## Dependence of the mean nearest-neighbour distance of AlCuSiSe4 (I-4) on biaxial strain in the (001) plane

The biaxial strain in the (001) plane required for AlCuSiSe4 (I-4) to have a mean nearest-neighbour distance of 2.3698 Å, within a tolerance of 0.0010 Å, is found through a series of PET-OMat-S calculations in UPET 0.3.1. Calculations are available only at the settings -3, -1.5, 0, +1.5 and +3 %.

The opening run is made at 0 % and gives 2.3575 Å. It is known that stretching a crystal usually moves its atoms apart. As the result so far is too low, the search moves to +1.5 %, where the value is 2.3638 Å. A straight line through the last two runs reaches the target at about +2.9 %. The nearest available setting is +3 %, which gives 2.3700 Å. The result therefore matches the target of 2.3698 Å within the tolerance, and no further runs are needed.